You wanted to know which of the 13 point defects in crystals that contain sulfur has a change in volume per atom of -1.818 %, within 0.200 %. Since the change in volume per atom has to be calculated for one candidate at a time, I ran them one after another with PBE+D3(BJ) in VASP.

Earlier calculations give the distance to the site's neighbours for every candidate, and I have collected these in the following table.

```
candidate   crystal structure                                                             defect  mean distance to neighbours (Å)
Sb2TeSeS                  R3m                                         Sn-doped, cell of 35 atoms                            2.723
HfTiSe2S2               P-3m1                                                           12.5% Br                            2.696
ZrSnSe3S                   Cm                                         Ta-doped, cell of 36 atoms                            2.560
Hf3Se5S                  P3m1                                                              5% As                            2.650
PtSnSe2S2                  Pm                                         Bi-doped, cell of 24 atoms                            2.890
HfSnSeS3                 P3m1                                         Nb-doped, cell of 24 atoms                            2.561
Sb2AsS2                  C2/m                                         Te-doped, cell of 30 atoms                            2.828
ZrSnSe2S2                P3m1                                                           12.5% As                            2.687
TaNb3Se4S4               P3m1                                                              25% N                            2.084
NbWSeS3                  P3m1                                                           16.7% As                            2.583
AlPS4                    P222                                         Br-doped, cell of 24 atoms                            2.717
WS2                  P6_3/mmc  N-doped, +2% biaxial strain in the (0001) plane, cell of 24 atoms                            2.027
ZrHf2SnS8                P2/m                                         Ta-doped, cell of 24 atoms                            2.485
```

In earlier results for point defects in crystals that contain sulfur, the ones with a larger distance to the site's neighbours mostly have a larger change in volume per atom too, so I picked candidates with that in mind.

For NbWSeS3 with 16.7% As, the first one I calculated, the result was 0.208 %. To bring the value down, the next candidate needed a smaller distance to the site's neighbours, so I took Ta-doped ZrHf2SnS8 (2.485 Å), which gave -2.157 %. On a straight line through the previous two points the target falls at a distance to the site's neighbours of about 2.499 Å. Taking the nearest candidate left, Ta-doped ZrSnSe3S (2.560 Å), gave -1.184 %. The short answer is that we did not find it. Everything we have computed points to a distance to the site's neighbours between 2.485 Å and 2.560 Å, and the rule guiding the search says the same, yet no remaining candidate sits in that interval. Across all three runs, the result that came closest was that of Ta-doped ZrHf2SnS8, with -2.157 %.